We search 10 crystals that contain oxygen for a density of 4.79 g/cm³ within 0.08 g/cm³, running PBE in VASP on one candidate after another.

We have the mean atomic mass for all candidates in advance, as listed here.

```
candidate   structure  mean atomic mass (u)
LaSc2BiO6         R32                    53
SrFeO2         P4/mmm                    44
Sc3Zn2InO8         Cm                    36
SiGeSnPbO8         P2                    46
SnO         rock salt                    67
Li2TaNbO6        C2/m                    38
Ca2TaAlO6      P4/mmm                    38
RbLaZr2O6        Amm2                    50
NbAlO4           Cmmm                    31
TaNbH2O6          R-3                    37
```

Among crystals that contain oxygen, those with a higher mean atomic mass mostly have a higher density, according to earlier results. We use this to choose the next candidate.

The first calculation, for TaNbH2O6, returns a density of 6.77 g/cm³. To bring the value down, we pick a crystal with a lower mean atomic mass, NbAlO4 at 31 u. It gives 4.81 g/cm³. That result matches the target within the tolerance, and this crystal is the one the search looks for.